This search looks for the biaxial strain in the (111) plane that brings the volume per atom of ZnTe (zinc blende) to 28.4 Å³, to within 0.1 Å³, using MS2 calculations in GPAW. Runs are available only at the following settings: 0, +0.75, +1.5 and +2.25 %.

The first run, at +2.25 %, gives 28.7 Å³.

The result is too high, and because stretching a crystal usually gives it more volume, the search moves to +1.5 %. This run gives 28.4 Å³. This is within the tolerance of the target, and the search ends after two runs.